Adjusting share of In replaced by Al to obtain a given lattice parameter a for In4Sb3N (P-43m)

At which share of In replaced by Al does the lattice parameter a of In4Sb3N (P-43m) reach 6.04 Å, within 0.02 Å? Calculations with r2SCAN in VASP 6.6.1 are used to answer this. Calculations are available at 0, 25, 50, 75 and 100 % and at no other settings.

At 100 %, the starting point, the result is 5.69 Å.
The first run was placed at one end of the range of settings, and its result came out too low. Only settings on one side are left to try, so the search moves to 75 %, which gives 5.81 Å.
A linear estimate from the last two results puts the target near 27 %. The closest setting that can be used is 25 %, where the result is 6.04 Å.
This lies within the tolerance of the target, and the search ends after three runs.